The question here is which of 11 crystals that contain lanthanum has a formation energy of −1.9759 eV/atom, to within 0.1000 eV/atom. I calculated the formation energy of the candidates one after another with PBEsol, using Quantum ESPRESSO.

The volume per atom of every candidate is known from earlier calculations and is given in the following table.

```
candidate    structure  volume per atom (Å³)
La4FeCo3Si4      I-42m                 19.05
LaYAl2Se6          R32                 22.78
La2HgGeO6       P4/mmm                 13.54
NaLaHf2O6       P4/mmm                 13.53
LaY2AlO6            R3                 12.62
LaH2            rutile                 15.86
La4BiSb3         Pm-3m                 33.90
NaLaZr2O6       P4/mmm                 13.74
NaLaTe2           R-3m                 33.52
Ca2LaSiP          P4mm                 31.45
La2TaNbO8           C2                 13.50
```

Within crystals that contain lanthanum, earlier calculations show that the formation energy mostly rises together with the volume per atom, such that a larger volume per atom means a higher formation energy. The search followed this trend.

I started the search with NaLaHf2O6, whose formation energy came out as −3.3260 eV/atom.

The result lies below the target, which calls for a larger volume per atom. I took La4FeCo3Si4, at 19.05 Å³, and its calculation gave −0.6969 eV/atom.

A linear estimate from the last two results places the target near a volume per atom of 16.36 Å³. The nearest remaining candidate is LaH2, with 15.86 Å³, which gave −0.4147 eV/atom.

For LaH2 the value moved away from the target rather than toward it. The volume per atom therefore does not account for everything, but I kept using it as a guide. Since the result is above the target, the next candidate was La2HgGeO6, with a smaller volume per atom of 13.54 Å³. This gave −1.9635 eV/atom.

This matches the target of −1.9759 eV/atom within the tolerance, so the search ended here after four runs.